The aim here is to find the biaxial strain in its plane that gives TaS2 (single layer) a mean nearest-neighbour distance of 2.4679 Å, within 0.0010 Å. I ran the calculations with PBEsol in GPAW. The available settings are -1.5, -0.75, 0, +0.75 and +1.5 %. No runs are possible between or beyond these values.

I started at 0 %, which gave 2.4618 Å. At this point the result was too low. It is known that stretching a crystal usually moves its atoms apart, and that told me which side to search on. The next setting was +1.5 %, with a result of 2.4740 Å. A linear estimate from the last two runs points to about +0.75 %. I used +0.75 %, the closest available setting, and it gave 2.4678 Å. Since this lies within the tolerance, no further runs were needed. The search took three runs in total.